Which pressure gives TiO2 (I4_1/amd) the wanted lattice parameter c

We searched for the pressure that gave TiO2 (I4_1/amd) a lattice parameter c of 9.528 Å, within 0.010 Å. The calculations used PBE in SIESTA 5.4.2. We could run the calculations at 0, 2, 4 and 6 GPa and at no other settings.

The first run was at 0 GPa. It gave 9.712 Å.

We had a value that was too high. The physics was clear: pressure usually shortens the lattice parameters. So 4 GPa came next. Its result was 9.532 Å.

With 9.532 Å at 4 GPa, the target was met. In total we made two runs.